Which of 11 crystals that contain aluminium has a bulk modulus of 50 GPa, within 6 GPa? To find out, we calculate the bulk modulus with MACE-MPA-0 in MACE for one candidate after another. We already have the formation energy of every candidate from earlier calculations. These values are:

```
candidate     structure  formation energy (eV/atom)
AlIn2Sb2N          P3m1                        0.03
AlAuS2             R-3m                       −0.71
AlN                Pa-3                       −1.09
V3Al2MoN2          P3m1                       −0.62
Sr2AlO4          I4/mmm                       −2.81
Al3Ga3As4N2        P3m1                       −0.32
Ta3NbAl4O16        Immm                       −3.01
AlGa3InSbAs4         Cm                       −0.29
Sc2AlGa2N5         R-3m                       −1.01
AlGaS3              R-3                       −0.74
LuAl2BiO6         Fm-3m                       −2.71
```

The choice is guided by what earlier results show for crystals that contain aluminium: where the formation energy is higher, the bulk modulus is mostly lower.

The first candidate is Al3Ga3As4N2, whose bulk modulus comes out at 75 GPa. Since the result exceeds the target, the next choice is AlIn2Sb2N, whose formation energy of 0.03 eV/atom is higher. It yields 51 GPa. So this is the crystal that was looked for, and no further candidates need to be checked.